### Search over pressure for a target volume per atom in Si (diamond)

The aim here is to find the pressure at which the volume per atom of Si (diamond) reaches 20.07 Å³ within 0.06 Å³, using SCC-DFTB calculations in DFTB+ 25.1. Runs are available at 0, 1.5, 3, 4.5 and 6 GPa and at no other settings, which means the setting in question can only be one of these.

At 0 GPa, the first value obtained is 20.34 Å³.
It is known that pressure lowers the volume per atom. With the current value too high, this pointed the search toward 1.5 GPa, and the run there gave 20.04 Å³.
This lies within the tolerance, so the search ends here after two runs.
An interpolation between the runs places the exact value of 20.07 Å³ at roughly 1.35 GPa.